We calculate the ionisation energy of 12 films with (10-10) faces one after another, with PBE in Quantum ESPRESSO 7.5, until one lands within 0.10 eV of 4.21 eV. A prior relaxation with PBEsol supplies the structures used here. Earlier calculations supply the band gaps listed here for all candidates.

```
candidate        crystal structure                    film  band gap (eV)
Li3P(10-10)               P6_3/mmc                  14.6 Å            0.4
Sr2MgH5I(10-10)                  –   9 Å, I at the surface            2.0
Si5Se2O8(10-10)                  –  7 Å, Se at the surface            1.4
Pb3SeS2(10-10)               P-3m1                  14.6 Å            0.8
InN(10-10)                wurtzite                   9.2 Å            0.4
CdSe(10-10)               wurtzite                  14.9 Å            1.1
AlAs(10-10)               wurtzite                  10.4 Å            1.5
AlN(10-10)                       –  8 Å, Al at the surface            2.6
BP(10-10)                 wurtzite                   5.5 Å            0.9
SiGe(10-10)               wurtzite        16.9 Å, H-capped            0.6
SiO2(10-10)                      –   7 Å, O at the surface            2.2
AlF3(10-10)                   R-3c                   7.1 Å            6.1
```

In films with (10-10) faces, a larger band gap usually comes with a higher ionisation energy, according to earlier results. The search relies on this.

The search begins with AlN(10-10), whose ionisation energy is 5.64 eV. The value is too high. Next comes CdSe(10-10), with a smaller band gap of 1.1 eV, and it gives 5.63 eV. The result exceeds the target. We move to a smaller band gap and pick Li3P(10-10) (0.4 eV), which gives 3.85 eV. The result stays under the target. The next candidate, Pb3SeS2(10-10), has a larger band gap (0.8 eV) and gives 4.71 eV. From a straight line through the last two points, the target falls at a band gap of about 0.6 eV. We take SiGe(10-10) (0.6 eV), the nearest one left, and get 4.28 eV. The value falls within the tolerance, which makes this the crystal the search looks for.